The question here is at which pressure the longitudinal speed of sound of AlN (wurtzite) comes within 0.03 km/s of 10.84 km/s. I answered it with PBEsol calculations in Quantum ESPRESSO. My runs can be set up at 0, 5, 10, 15 and 20 GPa and nowhere else.

A first calculation at 0 GPa gives 10.54 km/s. The first run was at an extreme setting and gave a value that was too low. Only settings on one side of it remain, so I continued with 5 GPa, which gives 10.70 km/s. Drawing a straight line through the last two points puts the target at about 9.4 GPa. At 10 GPa, the closest available setting, the result is 10.83 km/s. This is within the tolerance, so I ended the search here.